### Screening of single layers by electron affinity

The electron affinity was to come to 6.27 eV, within 0.02 eV, for one of 8 single layers. The candidates were calculated singly with r2SCAN+D3(BJ) in the unnamed plane-wave code. Values of the band gap from earlier calculations are given below for all candidates.

```
candidate   band gap (eV)
Nb2SeS3Br4           1.69
YSiTe3               1.30
BiSb5Te9             0.94
CuCl2                0.84
NbReMoS6             1.22
Bi2Sb4Te9            0.99
BiSe2                1.49
Al2GaTe3             2.02
```

Previous results for single layers indicated that the electron affinity mostly fell as the band gap rose, those with a larger band gap having a smaller electron affinity. The search followed this.

The calculation for NbReMoS6, taken first, gave 4.61 eV. The value was below the target. A smaller band gap was needed, and CuCl2, at 0.84 eV, gave 6.26 eV. This one fell within the tolerance and was taken as the result of the search for 6.27 eV.